I have 11 crystals of space group R-3c to choose from and want one with a minimum direct gap of 1.50 eV, within 0.20 eV. The minimum direct gap is calculated with r2SCAN in GPAW, candidate by candidate. Before these calculations, I relaxed the crystal structures with PBE.

The mean atomic mass of each candidate is already known and is listed below.

| candidate | mean atomic mass (u) |
|---|---|
| Al2O3 | 20 |
| YScO3 | 36 |
| NaSr3BiO6 | 54 |
| ScBO3 | 21 |
| AlInO3 | 38 |
| YAlO3 | 33 |
| YGaO3 | 41 |
| LiBiO3 | 53 |
| Ga2O3 | 37 |
| In2O3 | 56 |
| GaBO3 | 26 |

I choose the next candidate using a trend from earlier results: in crystals of space group R-3c, a higher mean atomic mass mostly comes with a smaller minimum direct gap.

The first candidate is YGaO3. Its minimum direct gap comes out as 4.35 eV.

The result lies above the target. Next I take In2O3, with a higher mean atomic mass of 56 u, and obtain 1.58 eV.

With this crystal I have found the one with 1.50 eV, after two runs in all.